Search among 12 crystals of space group R3m that contain sulfur for a minimum direct gap of 0.52 eV, tolerance 0.07 eV. Each candidate run separately with SCAN in VASP 6.6.1. Note on geometry. Relaxed earlier with PBEsol, a different method.

Mean atomic mass for all candidates, known beforehand:

| candidate | mean atomic mass (u) |
|---|---|
| Zn2SeS | 60.4 |
| SnPbTeS | 121.4 |
| MgCd3Se3S | 78.8 |
| Pb7Se3S4 | 129.7 |
| Mg2SeS | 39.9 |
| Zn3Cd2SeS4 | 62.8 |
| Mg2Pb3SeS4 | 87.7 |
| Zn4CdS5 | 53.4 |
| CdSnSeS | 85.5 |
| Cd2SeS | 84.0 |
| Zn2Cd3Se2S3 | 72.2 |
| YAgTeS | 89.1 |

Among crystals of space group R3m that contain sulfur, earlier results link a higher mean atomic mass to a smaller minimum direct gap in most cases. The choice follows this. Began with Zn3Cd2SeS4, which gives 1.26 eV. Over target, so higher mean atomic mass next. Candidate CdSnSeS, mean atomic mass 85.5 u. Result: 0.75 eV. Linear estimate for mean atomic mass: 95.7 u. YAgTeS is closest among those left, with 89.1 u. Value 1.94 eV. YAgTeS breaks the trend. Cannot rely on mean atomic mass alone. Search goes on. Over target, so higher mean atomic mass next. Candidate Pb7Se3S4, mean atomic mass 129.7 u. Result: 0.49 eV. Pb7Se3S4 meets the target with 0.49 eV. Done after four runs.